A crystal with a target band gap from a set of crystals that contain zinc

We screen 13 crystals that contain zinc for a band gap of 1.4 eV, within 0.2 eV, calculating one candidate after another with rSCAN in VASP. Before the calculations, each structure was relaxed with r2SCAN.

The mean atomic mass of each candidate is already known:

```
candidate            mean atomic mass (u)
ZnCdTe2 (R-3m)                      108.2
ZnS (P6_3mc)                         48.7
Zn2BeS3 (P3m1)                       39.3
ZnGeP2 (I-42d)                       50.0
ZnPbTe2 (R-3m)                      131.9
CaMg2ZnCd2O6 (Cm)                    39.6
K6ZnCdH10 (I-42m)                    23.5
CaZn3F8 (Pm-3m)                      32.4
ZnSi2SnO6 (C2/c)                     33.6
MgZnTe2 (R-3m)                       86.2
Zn2Cd2TeSe2S (P2)                    84.1
V2Zn2O7 (C2/m)                       31.3
ZnCdPb10Te12 (C2/m)                 157.5
```

The choice is guided by earlier results for crystals that contain zinc: where the mean atomic mass is higher, the band gap is mostly smaller. The search begins with ZnPbTe2, at 0.0 eV. Too low, so we move to a lower mean atomic mass: Zn2Cd2TeSe2S, with 84.1 u, gives 1.1 eV. The result is too low. Next is ZnGeP2, whose mean atomic mass is lower (50.0 u), giving 1.4 eV. The result is within tolerance, and the search ends with this crystal after three runs.